Selecting from crystals of space group I-4 by maximum zone-centre phonon frequency without LO shift

Which of 11 crystals of space group I-4 has a maximum zone-centre phonon frequency without LO shift of 1074 cm⁻¹ within 20 cm⁻¹? The maximum zone-centre phonon frequency without LO shift is calculated with PBEsol in the unnamed code, one candidate at a time.

From earlier calculations, the candidates have the following mean nearest-neighbour distances.

\begin{tabular}{lr}
\hline
candidate & mean nearest-neighbour distance (Å) \\
\hline
Ba2SiGeN4 & 2.0244 \\
LiIn2AgTe4 & 2.7445 \\
Cd2SiSnP4 & 2.3616 \\
Cu2SiSnP4 & 2.2780 \\
ScPO4 & 1.6056 \\
Zn4SiGeO8 & 1.7757 \\
Al5AsN4 & 1.9565 \\
AlGaCu2Se4 & 2.3944 \\
ZrHfGeSnO8 & 1.9270 \\
AlGaCu2Te4 & 2.5683 \\
YV2InO8 & 1.8190 \\
\hline
\end{tabular}

Among crystals of space group I-4, a larger mean nearest-neighbour distance has mostly gone with a lower maximum zone-centre phonon frequency without LO shift in earlier results. The choice is guided by this. First, ZrHfGeSnO8 is calculated, giving 738 cm⁻¹. This is too low, so a crystal with a smaller mean nearest-neighbour distance follows: ScPO4 (1.6056 Å), which gives 1078 cm⁻¹. This is the crystal sought, and the search ends.